The question here is which of 11 crystals of space group P3m1 has a Young's modulus of 126.4 GPa, within 4.0 GPa. We calculate the Young's modulus for one candidate at a time, using MACE-MPA-0 in MACE 0.3.16.

From earlier calculations, the volume per atom of each candidate is already known. The values are listed below.

```
candidate,volume per atom (Å³)
Co3CuAg2,13.698
Al3Ga4InSb8,30.544
Zn3HgTe2S2,26.385
TiNb2SiC4,12.968
CoNi2Cu,11.130
Co5Pd3SiGe3,13.129
Si5Ge5Sn2,23.856
Ni2Ru5Si2Ge2,13.712
Mg3HgTe2SeS,30.491
Ge5Pb2C,24.247
Cd3TeSeS,30.962
```

In crystals of space group P3m1, as earlier results show, the Young's modulus mostly decreases as the volume per atom becomes larger. This served as our guide in the search.

We start with Ni2Ru5Si2Ge2, which gives 95.9 GPa.

The result is below the target. We therefore pick CoNi2Cu, whose volume per atom is smaller at 11.130 Å³, and obtain 198.0 GPa.

The next candidate is chosen with a straight line through the last two results, which meets the target at a volume per atom of about 12.941 Å³. This is closest to TiNb2SiC4 (12.968 Å³), which gives 124.3 GPa.

That matches the target of 126.4 GPa, and the search stops after three runs.